### Targeting a specified minimum direct gap in ZnTe (zinc blende) through control of pressure

The question addressed is which pressure brings the minimum direct gap of ZnTe (zinc blende) to 2.36 eV, within 0.01 eV. Answers are obtained from HSE06@PBE calculations carried out in GPAW. The calculations were performed on structures that had been relaxed with PBEsol beforehand. Calculations are available only at the following settings: 0, 0.5, 1, 1.5 and 2 GPa.

Starting at 0 GPa, one obtains 2.20 eV. The initial calculation was made at an extreme setting and produced a value below the target. This leaves only settings on one side, and the search proceeds to 1 GPa, for which the result is 2.31 eV. A linear estimate from the last two runs places the target near 1.45 GPa. The closest setting available is 1.5 GPa, which yields 2.36 eV. This value satisfies the tolerance, and the search therefore ends.